Target: a density of 5.06 g/cm³ for AlGa2BAs4 (Pm), to within 0.02 g/cm³, by varying the pressure. Calculations were done with GFN1-xTB in tblite. Calculations can only be run at the following settings: 0, 1.5, 3 and 6 GPa.

A first calculation at 0 GPa yields 4.87 g/cm³. Because pressure raises the density, a result that is too low calls for a move towards 3 GPa. That run gives 5.06 g/cm³. This is close enough to 5.06 g/cm³, and the search ends after two runs.